The question here is which of 14 crystals of space group Pmn2_1 has a shear modulus of 180 GPa, within 5 GPa. The shear modulus is calculated with PET-OMat-S in UPET, for one candidate at a time.

The table below gives the mean nearest-neighbour distance of every candidate, taken from earlier calculations.

| candidate | mean nearest-neighbour distance (Å) |
|---|---|
| ZrTaSiGe | 2.65 |
| AlTlAsP | 2.50 |
| ZrPtGe2 | 2.61 |
| VW2N3 | 2.14 |
| MnFeNi2P2 | 2.22 |
| ScNbSi2 | 2.55 |
| Ru2SiGe | 2.47 |
| ScNbGe2 | 2.66 |
| SrHfRu2Ge2 | 2.63 |
| ZrTiPt2Si2 | 2.53 |
| VCo2MoSi2 | 2.34 |
| NiPdSn2 | 2.62 |
| ScNbSn2 | 2.85 |
| MnFeB2 | 1.98 |

Earlier results for crystals of space group Pmn2_1 show that those with a larger mean nearest-neighbour distance mostly have a lower shear modulus. This guides the choice among the candidates.

The search starts with ZrTiPt2Si2, and the result is 90 GPa. The value is below the target, and the next candidate is therefore VW2N3, whose mean nearest-neighbour distance of 2.14 Å is smaller. Its result is 182 GPa. This is the crystal that was sought, and the search ends here.